The aim is to identify, from 12 crystals that contain molybdenum, a crystal whose density equals 7.50 g/cm³ with a tolerance of 0.40 g/cm³. Candidates are calculated one after another with PBE in VASP. For each candidate, the mean atomic mass is available in advance and is shown below.

```
candidate    structure  mean atomic mass (u)
ZrMoGe4          F-43m                 79.62
MoC3        Cu3Au type                 33.00
IrMo2           P6/mmm                128.04
MoSi5             R-3m                 39.40
Ru2Mo      cubic Laves                 99.36
ZrMoGe4          P-3m1                 79.62
MoPbS4          P4/mmm                 71.90
MoSb       zinc blende                108.86
W3Mo              Cmmm                161.87
Mo4N             P-43m                 79.56
MoSi7            P-43m                 36.57
MoBi3       Cu3Au type                180.72
```

Among crystals that contain molybdenum, previous calculations show that a higher mean atomic mass generally accompanies a higher density. The selection is informed by this correlation. For the first candidate, MoC3, the calculated density is 6.47 g/cm³. As this falls short of the target, a crystal with a higher mean atomic mass is chosen next: MoSi5, with 39.40 u, which gives 3.22 g/cm³. Contrary to expectation, MoSi5 takes the result further from the target. The mean atomic mass is thus not all that matters, and the search proceeds. With the value too low, a higher mean atomic mass is sought, and ZrMoGe4 (F-43m) (79.62 u) is selected. It returns 7.38 g/cm³. As this matches the target within the tolerance, the crystal sought has been found and the search terminates.